We want the pressure at which TiRu (CsCl type) has a lattice parameter a of 3.0677 Å, to within 0.0010 Å. The runs below use SevenNet-l3i5 in SevenNet. For this question, the choice is limited to 0, 2, 4 and 6 GPa, since those are the only settings at which runs are possible.

We start at 0 GPa. This gives 3.0842 Å.

At this point the result is too high. It is known that pressure usually shortens the lattice parameters. Following that, the next run uses 4 GPa, and the value there is 3.0677 Å.

This falls inside the tolerance, so no further runs are needed. In total the search took two runs.